Searching among crystals of space group Cm for a target band gap

We want a crystal with a band gap of 3.11 eV, within 0.10 eV, from a list of 13 crystals of space group Cm. Method: WC, program: SIESTA, one candidate per run. Before these calculations, all structures had been relaxed with PBEsol.

The candidates with their known mean atomic mass:

```
candidate	mean atomic mass (u)
BiSbTe2Se2	123.98
Mg2GeSnO6	33.59
CdGe2SnN4	54.05
Al3GaO6	24.67
HfMoO5	50.63
Fe2CoNiB2	41.82
GaAl3N4	25.84
Fe2CoPtB2	64.55
SiGeP2	40.67
AlGaO3	28.94
AlGa3O6	33.21
Fe2CoPdB2	49.78
TaCo3Cu2	80.81
```

Earlier work on crystals of space group Cm suggests a rule of thumb: where the mean atomic mass is higher, the band gap is mostly smaller. We follow it here.

1. We started with HfMoO5. Its band gap comes out at 1.51 eV.
2. That falls short. Trying a lower mean atomic mass with Al3GaO6 (24.67 u) gives 3.65 eV.
3. Drawing a straight line through the two latest points suggests a mean atomic mass near 31.22 u. So next is AlGa3O6 (33.21 u): 2.56 eV.
4. From a straight line through the last two results, we'd want a mean atomic mass near 28.90 u. AlGaO3 comes nearest (28.94 u) and gives 3.05 eV.

This one fits 3.11 eV within the tolerance, so the search ends here after four runs.